# Setting the density of Ba3HfTi2O9 (Amm2): a search over biaxial strain in the (010) plane

Target: a density of 6.84 g/cm³ for Ba3HfTi2O9 (Amm2), within 0.01 g/cm³. Variable: biaxial strain in the (010) plane. Method: r2SCAN in VASP. Runs are available only at -2.25, -1.5, -0.75 and 0 %.

First run, at 0 %: 6.77 g/cm³.
The last result was too low. Given that stretching a crystal usually lowers its density, -0.75 % is chosen next. It yields 6.84 g/cm³.
The target was 6.84 g/cm³. This result is within tolerance, and the search stops here.